### Protocol: setting the transverse strain of TiNb2CN2 (P3m1) through the strain along [11-20] under uniaxial stress

The aim of this experiment is to find the strain along [11-20] under uniaxial stress at which TiNb2CN2 (P3m1) has a transverse strain of 0.39 %, with a tolerance of 0.07 %. The runs use r2SCAN in VASP. Within this protocol, a run can be made at each of -2.4, -1.2, +1.2 and +2.4 %, and at no setting outside this list.

The first run, at -2.4 %, gives 0.74 %. The present result is too high, and a crystal that is stretched in one direction usually shrinks across it. This points to -1.2 % as the next setting. There the value comes out at 0.38 %. This value satisfies the tolerance, so the protocol stops at this point. For reference, interpolating between the runs gives about -1.23 % as the setting for exactly 0.39 %.